Which of these 10 crystals that contain nickel has a density of 8.387 g/cm³, give or take 0.100 g/cm³? We work through them one by one with PET-OMat-S runs in UPET. Here is the mean atomic mass for every candidate, known before the search:

```
candidate  structure  mean atomic mass (u)
CoNiSn          P3m1                 78.78
GeNi2O4       spinel                 36.29
In2NiPd         C2/m                 98.69
MnFe2Ni3      P4/mmm                 57.12
AlNiAg          I4mm                 64.52
CoNi2Sn      Heusler                 73.76
Nb4Ni3P8       P-4m2                 53.03
CoNi2Cu2        R-3m                 60.68
Co4NiRh2        Imm2                 71.46
K2NiO2        I4/mmm                 33.78
```

Earlier results for crystals that contain nickel show that those with a higher mean atomic mass mostly have a higher density, which helps pick the next candidate. Starting with GeNi2O4: 5.869 g/cm³. That falls short. Trying a higher mean atomic mass with MnFe2Ni3 (57.12 u) gives 8.389 g/cm³. Good enough. MnFe2Ni3 comes out at 8.389 g/cm³, so we stop here after two runs.